Among 9 crystals of space group Pmn2_1 that contain oxygen, a crystal with a minimum direct gap of 1.643 eV, within 0.090 eV, is sought. Each minimum direct gap comes from a PBEsol calculation in Quantum ESPRESSO 7.5, done one candidate after another. The table below lists the mean nearest-neighbour distance of each candidate, taken from earlier calculations.

| candidate | mean nearest-neighbour distance (Å) |
|---|---|
| HfTiO4 | 1.8837 |
| TiSiO4 | 1.8228 |
| ZrTiO4 | 1.8845 |
| AlHO2 | 1.3633 |
| KLaC2O6 | 1.5486 |
| RbNaLi2O2 | 2.1002 |
| GaHO2 | 1.3812 |
| CuAgSb2O4 | 2.0476 |
| HfSnO4 | 2.0711 |

In earlier results for crystals of space group Pmn2_1 that contain oxygen, crystals with a larger mean nearest-neighbour distance mostly show a smaller minimum direct gap, and the candidates are chosen accordingly.

The search begins with GaHO2, which gives 3.450 eV. TiSiO4 follows, as its mean nearest-neighbour distance of 1.8228 Å is larger and the last result was too high. The result is 1.657 eV. This matches the target of 1.643 eV within the tolerance, and after two runs the crystal sought has been found.